## CaSn3 (Cu3Au type): adjusting strain along [001] under uniaxial stress to reach a set volume per atom

At what strain along [001] under uniaxial stress does CaSn3 (Cu3Au type) have a volume per atom of 26.86 Å³, within 0.01 Å³? r2SCAN+SOC runs in the unnamed code are used to find out. At 0, +1, +2 and +3 % a run is possible, and at no other setting.

A first calculation at +1 % returns 26.66 Å³. Because stretching a crystal usually gives it more volume, a value that is too low calls for a move toward +3 %. There the result is 26.86 Å³. That meets the target: +3 %, with 26.86 Å³, after two runs.